## Solving for the share of Pt replaced by Pd at which Cs2Pt3S4 (Fmmm) reaches a target lattice parameter c

The question is at which share of Pt replaced by Pd the lattice parameter c of Cs2Pt3S4 (Fmmm) reaches 14.107 Å. A tolerance of 0.010 Å is allowed. Calculations with PET-MAD-S 1.6 in UPET answer it. Only the following settings can be computed: 0, 33.3, 66.7 and 100 %.

The first run is at 0 %. It gives 14.004 Å. An extreme setting was tried first. The value there is too low. Only one direction is left open. Setting 66.7 % is run next. It yields 14.233 Å. Draw a straight line through the last two points. It meets the target near 30 %. At 33.3 %, the closest setting, we get 14.106 Å. This is close enough. The search is complete after three runs.

The next table gives each run from this solution in sequence.

| share replaced (%) | c (Å) |
|---|---|
| 0 | 14.004 |
| 66.7 | 14.233 |
| 33.3 | 14.106 |